## Finding the pressure that gives HgO (P3_121) a chosen density

For HgO (P3_121), the density should reach 11.00 g/cm³, within 0.04 g/cm³. The task is to find the pressure at which this happens. Each run is a PBEsol calculation in the unnamed code. Results can be computed for -2, 0, 0.3, 0.7, 1.5 and 7.5 GPa, but not for any other setting.

I started at 0.7 GPa. This gives 11.13 g/cm³. So far the result is too high. Since pressure raises the density, the next setting should be -2 GPa. The run with -2 GPa gives 9.92 g/cm³.

The last two runs define a straight line. This line reaches the target at roughly 0.41 GPa. The run at the nearest setting, 0.3 GPa, gives 11.00 g/cm³. The result matches 11.00 g/cm³ within the tolerance. So the search stops after three runs.